The runs below search for the share of As replaced by P that gives As (R-3m) a density of 4.93 g/cm³, allowing 0.10 g/cm³ either way. They were done with LDA in CP2K. The data set contains runs for 0, 25, 50, 75 and 100 %, and for no other settings.

The search starts at 75 %, where the result is 4.15 g/cm³.

Since the value is too low and the direction is not yet known, a second run is made at 100 %. The result is 3.45 g/cm³.

Following a straight line through the two most recent runs, the target would be met at roughly 47 %. At 50 %, the nearest setting, the result is 4.92 g/cm³.

The result is within the tolerance, so the search stops here.